The aim is to find, among 15 crystals of space group R-3m, one with a density of 4.2 g/cm³, to within 0.4 g/cm³. Candidates are calculated one after another with r2SCAN, using the unnamed plane-wave code. Each candidate's mean atomic mass is known beforehand:

| candidate | mean atomic mass (u) |
|---|---|
| C | 12 |
| Sc2Si | 39 |
| CuCrO2 | 37 |
| ZnSnN2 | 53 |
| BN | 12 |
| LuScP2 | 70 |
| NaI | 75 |
| NaHF2 | 15 |
| AuSi | 113 |
| Au | 197 |
| Na | 23 |
| Cr | 52 |
| Ag2BrCl | 83 |
| Bi | 209 |
| GaP | 50 |

Earlier results for crystals of space group R-3m show that those with a higher mean atomic mass mostly have a higher density. This guides the choice of the next candidate. The search begins with ZnSnN2, whose density is 7.9 g/cm³. That is above the target, so the next candidate has a lower mean atomic mass: C, at 12 u. It gives 2.2 g/cm³. The linear estimate from the last two results is a mean atomic mass of about 26 u. The closest remaining candidate is Na (23 u). It gives 1.0 g/cm³. For Na the value went the wrong way. This shows that mean atomic mass is only a rough guide, and the search continues. Since the value lies below the target, we take GaP, whose mean atomic mass is higher at 50 u. Its result is 4.1 g/cm³. That matches the target 4.2 g/cm³ within the tolerance, and the search ends after four runs.